## Pressure required for a target lattice parameter a in Li2S (antifluorite)

For Li2S (antifluorite), runs with PBE in VASP were used to locate the pressure that gives a lattice parameter a of 5.53 Å ± 0.03 Å. Results exist for the settings 0, 5, 10, 15 and 20 GPa only. Intermediate settings were not computed.

Starting at 0 GPa, the value obtained is 5.71 Å. As pressure usually shortens the lattice parameters, and the value obtained so far was too high, the search continued with 5 GPa. The result was 5.52 Å. The search therefore ends, having required two runs in total.